The task is to find which of 13 films that contain oxygen has an ionisation energy of 7.17 eV, within 0.10 eV. The ionisation energy is calculated for one candidate at a time, with WC in SIESTA. Before these calculations, the structures were relaxed with PBEsol, which is not the method used for the values themselves. Earlier calculations provide the band gap for each of the candidates, which we collect in the table below.

```
candidate       crystal structure                     film  band gap (eV)
LiTaO3(11-20)                 R3c                    5.1 Å            3.8
LaLuY2O6(010)                   –   8 Å, Lu at the surface            2.9
Al2O3(0001)                  R-3c                    6.5 Å            5.3
Cu3AuO2(0001)                R-3m                    8.7 Å            0.3
AlHO2(010)                   Pnma                    5.7 Å            4.5
ZnO(100)                 P4_2/mnm                    8.3 Å            1.4
SiGeN2O(001)                 P2_1                    4.8 Å            2.6
Na2SO4(001)                  Fddd                    6.2 Å            5.0
ZnSiO3(001)                  C2/m                   22.1 Å            2.8
Ag2O(111)                   Pn-3m                    5.4 Å            0.8
Y10Se2O13(100)                  –  11 Å, Se at the surface            1.2
GaPO4(100)                    I-4                    4.9 Å            3.1
SiO2(0001)                 P3_221                    7.3 Å            3.7
```

Among films that contain oxygen, a larger band gap has mostly gone together with a higher ionisation energy in earlier results. This trend, which we apply only within films that contain oxygen, guides our choice.

The first candidate is Na2SO4(001), whose ionisation energy comes out at 6.86 eV. Since the result is below the target, we turn to a crystal with a larger band gap, namely Al2O3(0001) (5.3 eV). It gives 7.23 eV. This is the crystal we were looking for, so the search ends here after two runs.